## Crystals of four elements: identification of a crystal with a specified maximum zone-centre phonon frequency without LO shift

Which of 13 crystals of four elements has a maximum zone-centre phonon frequency without LO shift of 684 cm⁻¹ within 30 cm⁻¹? To answer this, the maximum zone-centre phonon frequency without LO shift was calculated candidate by candidate using PET-MAD-S 1.6 in UPET.

For each candidate, the volume per atom is available from earlier calculations and is given in the following table.

```
candidate             volume per atom (Å³)
YAlIn2N4 (P3m1)                     14.941
Zn5Te2Se2S (R3m)                    24.338
ZrHf2VSi4 (Pmm2)                    16.706
Ba3Mg2Zr3Sb10 (Amm2)                28.116
Mg2Cd2HgSe5 (R3m)                   28.038
K4Cd2CS2 (P4/mmm)                   26.856
LaSc2S4I (P4/mmm)                   31.013
RbCd2AsS (I-4m2)                    31.760
Mg2Hg2TeSe3 (Cm)                    29.561
BePbTeC (I2_12_12_1)                24.128
Ag2HgGeS4 (I-4)                     23.263
Zr3Hf2TiN6 (Cm)                     11.601
YGa2B3N6 (P3m1)                      9.496
```

The choice of candidates relied on earlier results for crystals of four elements, in which the maximum zone-centre phonon frequency without LO shift is mostly lower where the volume per atom is larger.

The search starts with K4Cd2CS2, which gives 249 cm⁻¹. The result is too low. The next candidate, YAlIn2N4, has a smaller volume per atom (14.941 Å³) and gives 801 cm⁻¹. From a straight line through the previous two results, the target corresponds to a volume per atom of about 17.466 Å³. ZrHf2VSi4, at 16.706 Å³, is nearest among those left. Its result is 382 cm⁻¹. The search ended without a match. From the results obtained and the selection rule, the target crystal is expected to have a volume per atom between 14.941 Å³ and 16.706 Å³, but none of the untried candidates falls in this interval. The closest value was obtained for YAlIn2N4, at 801 cm⁻¹.